The biaxial strain in the (001) plane is sought at which the strain normal to the plane of CuPd (CsCl type) comes to 5.126 %, within 0.400 %. The strain normal to the plane is calculated with MEAM in LAMMPS. Only the settings -2.4, -1.2, +1.2 and +2.4 % are available for calculation.

First run, at +2.4 %: -3.944 %. The value so far is too low. Since a crystal that is stretched in a plane usually gets thinner across it, the next setting is -1.2 %, on the side this indicates. It gives 2.335 %. The last two runs, joined by a straight line, put the target near -2.8 %. Run at -2.4 %, the closest available: 4.907 %. The target is 5.126 %, and this result is within the tolerance. Total: three runs.